Calculations with MACE-MPA-0 in MACE were run to find the pressure that brings the volume per atom of HfTi2NbO8 (Pmmm) to 10.877 Å³, within 0.040 Å³. For this search, the permitted settings are 0, 4, 8 and 16 GPa and no others.

The search begins at 8 GPa, which gives 11.230 Å³. So far the value is too high. Since pressure lowers the volume per atom, the next setting lies on the side that corrects this, and 16 GPa gives 10.884 Å³. With this, the search is complete after two runs.